### The strain along [100] under uniaxial stress required for a given volume per atom of KCSN (Pbcm)

Calculations with PET-OMAD-S in UPET 0.3.1 are used to find the strain along [100] under uniaxial stress at which the volume per atom of KCSN (Pbcm) comes to 20.77 Å³, allowing a deviation of 0.01 Å³. It should be understood that results can be obtained solely at 0, +1, +2 and +3 %.

The first run, at 0 %, gives 20.52 Å³.

At this stage the result is too low. It is known that stretching a crystal usually gives it more volume, and the search therefore moves to +1 %, where the value is 20.60 Å³.

Drawing a straight line through the two most recent results, one expects the target at roughly +3.1 %. At +3 %, the nearest setting to this, the value is 20.77 Å³.

This value lies within the tolerance, so no further runs are needed.